A search over films that contain nitrogen for a chosen ionisation energy

In this exercise we look among 12 films that contain nitrogen for one with an ionisation energy of 5.120 eV, within 0.080 eV. The ionisation energy is calculated for one candidate at a time with PBE in VASP. The following table shows the band gap for each candidate, as obtained in earlier calculations.

```
candidate	crystal structure	film	band gap (eV)
Al5B5P2N8(11-20)	–	7 Å, P at the surface	1.7
Mg3PN(100)	Pnma	8.9 Å	1.0
Sc3AlN4(010)	C2/m	6.2 Å	1.1
Y2ScAlN4(11-20)	R-3m	6.6 Å	1.3
AlGaPN(11-20)	P3m1	5.2 Å	1.3
Al3PN2(100)	Imm2	5.0 Å	1.1
ScAlIn2N4(010)	Cm	5.2 Å	0.7
Al2Ga3SbN6(100)	–	10 Å, Sb at the surface	2.2
Li2SnN2(10-11)	P-3m1	7.6 Å	1.2
Sc5InN6(100)	C2/m	9.6 Å	0.6
In3AsPN(010)	Cm	4.0 Å	1.5
AlB3N4(11-20)	P3m1	6.8 Å	2.2
```

The choice of candidates is guided by earlier results for films that contain nitrogen, in which a larger band gap mostly comes with a higher ionisation energy. As a first candidate we take Y2ScAlN4(11-20), which gives 3.287 eV. Because the value is below the target, we look for a larger band gap and take Al2Ga3SbN6(100) (2.2 eV). Its result is 5.120 eV. This is the crystal we wanted, found after two runs.